## Selecting among crystals that contain magnesium by their densities

This search targets a density of 3.85 g/cm³ (within 0.09 g/cm³) among 12 crystals that contain magnesium. I calculate candidates one by one with PET-OMat-S+D3(BJ) in UPET 0.3.1. Below, the candidates are listed with their mean atomic mass, which is already known.

```
candidate,mean atomic mass (u)
Mg5TeSe4 (I-4m2),56.50
MgSiN2 (P3m1),20.10
MgSiN2 (Pna2_1),20.10
Mg4Te2SeS (P-42m),57.93
Mg2CdHgSeS3 (Amm2),67.10
Mg2SiSnN4 (I-42m),31.43
Mg3Se2S (P-3m1),43.82
MgCdSn2Sb4 (I-4),107.65
MgSn3O4 (I4mm),55.55
MgHgSe2 (Pm),95.71
MgTiO3 (I4/mcm),24.03
Mg2SiSnN4 (I-4),31.43
```

Among crystals that contain magnesium, a higher mean atomic mass has mostly gone with a higher density in earlier results, and I rely on this to choose among the candidates.

1. I begin with MgSiN2 (P3m1) and find a density of 3.09 g/cm³.
2. The value lies below the target, so I select Mg3Se2S, with a higher mean atomic mass of 43.82 u. I find 3.84 g/cm³.

This crystal matches the target of 3.85 g/cm³ within the tolerance, so it is the one I was looking for. The search took two runs.